# Adjusting the biaxial strain in the (11-20) plane to obtain a given band gap in YScAl2O6 (P-3m1)

The aim here is to find the biaxial strain in the (11-20) plane that gives YScAl2O6 (P-3m1) a band gap of 3.804 eV within 0.010 eV. All calculations were done with PBEsol in Quantum ESPRESSO 7.5. Only -0.8, 0, +0.8 and +1.6 % can be used as settings.

The first run, at 0 %, gives 3.873 eV. The first result exceeds the target. To find out which way to go, I made a second run at +1.6 % and obtained 3.770 eV.

Drawing a straight line through the two most recent results puts the target at roughly +1.07 %. The nearest setting I can use is +0.8 %. It gives 3.826 eV. I could not find a setting within the tolerance. The target of 3.804 eV falls between the results for the adjacent settings +0.8 % and +1.6 %. The nearest result is that of +0.8 %, 3.826 eV. Linear interpolation between the two gives an estimate of about +1.11 % for the target.